# The lattice parameter a of ZnSi2GeN4 (I-4) as a function of pressure: work so far

For ZnSi2GeN4 (I-4), the task is to tune the pressure until the lattice parameter a is 4.7622 Å, within 0.0020 Å. Each setting is calculated with PBE in CP2K. Only the settings 0, 1.5, 3 and 6 GPa are available for runs.

The first run, at 1.5 GPa, gives 4.7503 Å.

Our current value was too low. Physics helps here: pressure usually shortens the lattice parameters. That fixes the side of the next setting, 0 GPa, and the run there gave 4.7621 Å.

This lies close enough to the target value of 4.7622 Å, so no further runs are needed.